The biaxial strain in the (001) plane at which Li2FeTe2 (P-4m2) reaches a target volume per atom

We determine the biaxial strain in the (001) plane at which Li2FeTe2 (P-4m2) has a volume per atom of 25.99 Å³. The tolerance is 0.03 Å³. Calculations use SevenNet-l3i5 as implemented in SevenNet. Calculations are available only at -1, -0.5, 0, +0.5 and +1 %.

We begin with 0 %, which gives 25.71 Å³. The result to date is too low. The next step follows from the fact that stretching a crystal usually gives it more volume. Setting +1 % gives 25.98 Å³. With this result inside the tolerance, the search stops.